**A chosen ionisation energy sought among films with (11-20) faces**

Among 12 films with (11-20) faces, one with an ionisation energy of 5.11 eV within 0.04 eV is sought. vdW-DF2 calculations in SIESTA, one candidate at a time. Crystal structures relaxed with PBEsol before these calculations. The band gap of the candidates, from earlier calculations:

\begin{tabular}{lrrr}
\hline
candidate & crystal structure & film & band gap (eV) \\
\hline
AlGaInN3(11-20) & P3m1 & 9.8 Å & 1.07 \\
CsNiCl3(11-20) & P6\_3/mmc & 7.1 Å & 1.22 \\
AlIn4Sb5(11-20) & R3m & 9.1 Å & 0.79 \\
GaInSbAs(11-20) & R3m & 10.8 Å & 0.51 \\
GaInN2(11-20) & P3m1 & 5.0 Å & 0.55 \\
CsKBr2(11-20) & P-3m1 & 7.1 Å & 3.84 \\
Sc3C2F(11-20) & P-3m1 & 8.3 Å & 0.44 \\
Mn2SeS(11-20) & P3m1 & 4.0 Å & 0.19 \\
Al3SbAs2(11-20) & P3m1 & 10.3 Å & 0.81 \\
InGaZnO4(11-20) & R3m & 8.3 Å & 1.49 \\
Al2Ga2InP5(11-20) & R3m & 3.9 Å & 2.08 \\
ZnCd2HgO4(11-20) & P3m1 & 5.2 Å & 0.94 \\
\hline
\end{tabular}

For films with (11-20) faces, earlier results link a larger band gap mostly to a higher ionisation energy. The choice of candidates follows this.

Candidate 1 is AlIn4Sb5(11-20), with an ionisation energy of 4.65 eV.

Since the target is undershot, the next candidate is CsNiCl3(11-20), whose band gap is larger at 1.22 eV, and it returns 5.46 eV.

A straight line through the last two results gives a band gap of about 1.03 eV. The nearest candidate left, AlGaInN3(11-20) with 1.07 eV, gives 5.58 eV.

Contrary to the rule of thumb, AlGaInN3(11-20) moved the result away from the target. Something besides band gap matters here. The search goes on. With the result too high, a candidate with a smaller band gap is selected, namely Al3SbAs2(11-20) at 0.81 eV. It yields 5.12 eV.

Close enough to 5.11 eV, so this is the crystal sought.